Among 9 crystals that contain tin, one is sought whose band gap equals 4.4 eV within 0.1 eV. Each candidate is calculated in turn with r2SCAN in VASP. For each candidate, the volume per atom has already been calculated. These values are given in the table that follows.

```
candidate    structure  volume per atom (Å³)
SnSO              Imma                18.583
SiGe4Sn2Pb          Pm                27.461
Si3Ge2Sn          Imm2                23.122
CdSi2SnO6         C2/c                12.857
Zr3SnO8          I-42m                11.415
ZrSnS4            Imma                23.919
Si5GeSnC3           Cm                14.876
Li2SnPbO4        P-6m2                14.403
Ge2Sn2TeSe3     P4/mmm                26.010
```

Among crystals that contain tin, a larger volume per atom has mostly gone with a smaller band gap in earlier results, and the search makes use of this.

For the first candidate, CdSi2SnO6, the calculated band gap is 3.4 eV.

The value falls short of the target. The next choice is Zr3SnO8, which has a smaller volume per atom of 11.415 Å³, and the calculation gives 4.4 eV.

This is close enough to the target of 4.4 eV, and the search among the crystals ends here.